# Setting the lattice parameter c of Ti2O (CdI2 type) through the share of Ti replaced by W

Runs with PBE in VASP are to find the share of Ti replaced by W at which the lattice parameter c of Ti2O (CdI2 type) is 4.8069 Å, within 0.0050 Å. The settings are limited to 0, 5.56, 12.5 and 25 %.

The first setting, 5.56 %, gives 4.8206 Å.
The value is above target. One run does not show which way to go, so 25 % is tried next, giving 5.0284 Å.
Away from the target. Switching to the other side, 0 % gives 4.8086 Å.
The target of 4.8069 Å is met within tolerance, so the search stops here.